## Screening crystals that contain bismuth for formation energy

The aim is a crystal among 14 crystals that contain bismuth whose formation energy is -0.748 eV/atom, within 0.070 eV/atom. The formation energy is obtained with PBE+D4 in VASP for one candidate after another. Below is the volume per atom of each candidate, taken from earlier calculations.

```
candidate           volume per atom (Å³)
BiSb (zinc blende)                43.437
Bi2Se3 (R-3m)                     28.145
AlBiS3 (P3m1)                     23.595
BiTeI (P3m1)                      37.036
KLaBi (I4/mmm)                    40.453
BiClO (P4/nmm)                    18.614
BiSb (rock salt)                  31.194
BiSb (NiAs type)                  31.616
BiSb (wurtzite)                   40.420
NaSr3BiO6 (R-3c)                  15.549
BiSb5Te5Se (P3m1)                 30.688
BaLaBi (I4/mmm)                   39.151
Bi2Te3 (R-3m)                     33.601
Bi2Sb4Te5Se (P3m1)                31.141
```

Earlier data on crystals that contain bismuth show that the formation energy is mostly higher where the volume per atom is larger. This holds for crystals that contain bismuth and directs the search.

The search starts with BiSb (zinc blende), which gives 0.370 eV/atom. The result exceeds the target. BiSb5Te5Se, whose volume per atom is smaller at 30.688 Å³, follows and gives -0.134 eV/atom. Since the value is above the target, AlBiS3 is chosen for its smaller volume per atom of 23.595 Å³. Its result is -0.733 eV/atom. This crystal meets the target of -0.748 eV/atom, so the search stops here.